Choice of a crystal among crystals of space group R-3m by maximum zone-centre phonon frequency without LO shift

The task is to find, among 9 crystals of space group R-3m, one with a maximum zone-centre phonon frequency without LO shift of 247 cm⁻¹ within 10 cm⁻¹. Candidates are calculated one by one with PBEsol+D3 in SIESTA.

The following table lists the bulk modulus for every candidate, taken from earlier calculations.

```
candidate	bulk modulus (GPa)
P2Te2Se	52
MgGeN2	191
SrMgSe2	56
LiInS2	58
Ca2AsCl	39
LiInO2	103
Ca2AsBr	40
As2Te2Se	54
NaAgBr2	35
```

For crystals of space group R-3m, earlier results link a higher bulk modulus to a higher maximum zone-centre phonon frequency without LO shift in most cases. The choice of the next candidate follows this trend.

The search starts with NaAgBr2, which gives 181 cm⁻¹. To raise the result, a crystal with a higher bulk modulus is taken: SrMgSe2 (56 GPa). Its result is 264 cm⁻¹. A linear estimate from the last two results points to a bulk modulus of about 52 GPa. The closest remaining candidate is P2Te2Se, at 52 GPa, which gives 331 cm⁻¹. The result for P2Te2Se moved away from the target, against the rule of thumb, so the bulk modulus is not all that counts. Since the value lies above the target, Ca2AsCl is chosen next for its lower bulk modulus of 39 GPa. It yields 248 cm⁻¹. The result lies within the tolerance, so this crystal is the one sought. The search took four runs.